Here is how I searched the 12 crystals of two elements for one with a bulk modulus of 62 GPa, to within 7 GPa. Each bulk modulus was calculated separately with PET-OMat-S in UPET 0.3.1.

The table below lists the volume per atom of each candidate, taken from earlier calculations.

| candidate | volume per atom (Å³) |
|---|---|
| ZnCu (CsCl type) | 12.959 |
| Si7Pb (Pm) | 22.511 |
| Y3Ag4 (R-3) | 23.433 |
| Ag2Cl (CdI2 type) | 20.042 |
| WP (WC type) | 14.601 |
| TiCu3 (Fm-3m) | 12.960 |
| WSi2 (I4/mmm) | 13.673 |
| In2Co3 (R-3m) | 15.451 |
| Si5Sn3 (Pmm2) | 25.661 |
| AlRu3 (Immm) | 13.746 |
| AgMo3 (Cu3Au type) | 15.903 |
| RhRu11 (Amm2) | 13.785 |

Among crystals of two elements, a larger volume per atom has mostly gone with a lower bulk modulus in earlier results, which helped decide which candidate to try. To begin with I took WSi2, which gave 216 GPa. This was too high, which called for a larger volume per atom. I chose Si7Pb at 22.511 Å³, and the result was 73 GPa. A linear estimate from the last two results gives a volume per atom of roughly 23.191 Å³, so I took Y3Ag4, the nearest of those left at 23.433 Å³, and got 65 GPa. That matches 62 GPa, so this crystal is the one the search was after.